Choosing among crystals of space group Cc to match a set band gap

The aim is to find a crystal among 8 crystals of space group Cc whose band gap is 0.5 eV, accurate to 0.1 eV. Candidates are run one at a time with PBE in VASP 6.6.1. The geometries used here come from an earlier relaxation with PBEsol. For every candidate, the mean atomic mass is known in advance and is listed below.

```
candidate  mean atomic mass (u)
AlGaInN3                     42
Ge2PNO                       41
AlInO3                       38
LiAsSe2                      60
SiGe                         50
Fe2NiC                       46
VNiBiO6                      46
TaNb2P3                      77
```

For crystals of space group Cc, previous results suggest that the band gap is usually smaller when the mean atomic mass is higher. This steers the search. Starting with TaNb2P3, the result is 0.0 eV. The result is too low. Choosing a lower mean atomic mass, we take LiAsSe2, whose mean atomic mass is 60 u, and get 0.5 eV. This is the crystal we were looking for, so the search ends here.